It was to be found at which pressure the lattice parameter c of Mg4CBr4 (I4/mmm) comes to 15.53 Å, within 0.02 Å. For this, calculations were run with PBE+D3 in SIESTA. Runs can only be carried out at the following settings: 0, 1.5, 3 and 6 GPa.

The search was started at 1.5 GPa, where 15.66 Å was obtained.

It is known that pressure usually shortens the lattice parameters. With the current value too high, the search was therefore moved to 6 GPa, where 15.31 Å was found.

The last two runs, joined by a straight line, reach the target at about 3.2 GPa. The run at 3 GPa, the nearest available setting, gave 15.53 Å.

The tolerance is met by this value, so the search was concluded.